### The pressure required for a chosen density in LaLuAl2O6 (I-42m)

In this exercise, the pressure is varied until the density of LaLuAl2O6 (I-42m) equals 7.40 g/cm³ within 0.01 g/cm³. The values are calculated with SevenNet-0 using SevenNet 0.13.0. Runs may be carried out at 0, 1.5, 3 and 6 GPa, and at no other settings.

We begin at 0 GPa, which yields 7.28 g/cm³. As the value found so far is too low and pressure raises the density, the search continues with 1.5 GPa. The result at this setting is 7.34 g/cm³. A linear estimate from the last two results places the target near 3.0 GPa. We therefore run at 3 GPa, the nearest setting available, and obtain 7.40 g/cm³. This lies within the tolerance of the target, and the search ends here after three runs.

All of the runs described so far are summarised below in the order of their execution.

```
pressure (GPa)	density (g/cm³)
0	7.28
1.5	7.34
3	7.40
```